### Screening crystals of space group C2/m for a target density of states near the Fermi level

The task was to identify which of 10 crystals of space group C2/m has a density of states near the Fermi level of 0.48 states/eV per atom within 0.02 states/eV per atom. The density of states near the Fermi level was computed successively for individual candidates with LDA in VASP 6.6.1. The crystal structures had previously been relaxed with rVV10.

The candidates and their previously known mean atomic mass are as follows.

```
candidate  mean atomic mass (u)
Pt2MoS6                    75.4
TaPtSe2S2                  99.7
SiSeBr2                    66.7
AlBSb2                     70.3
TaPt2S6                    84.8
VPtSe2S2                   78.0
PtWSe2S2                  100.2
NbPtSe2S2                  85.0
B2AsN                      27.6
AlBAs2                     46.9
```

The choice of candidates was guided by earlier results for crystals of space group C2/m, in which a higher mean atomic mass mostly goes with a higher density of states near the Fermi level. The search started with NbPtSe2S2, whose density of states near the Fermi level comes out as 0.59 states/eV per atom. The value lies above the target. The next candidate, AlBSb2, has a lower mean atomic mass of 70.3 u and gives 0.13 states/eV per atom. A straight line through the two most recent results meets the target at a mean atomic mass near 81.5 u. The nearest remaining candidate, TaPt2S6 with 84.8 u, gives 0.58 states/eV per atom. Linear estimation from the two most recent results points to a mean atomic mass of about 81.6 u. Among the remaining crystals, VPtSe2S2, with 78.0 u, is closest and gave 0.46 states/eV per atom. As this value matches the target within the tolerance, the search ends with this crystal, after four runs in total.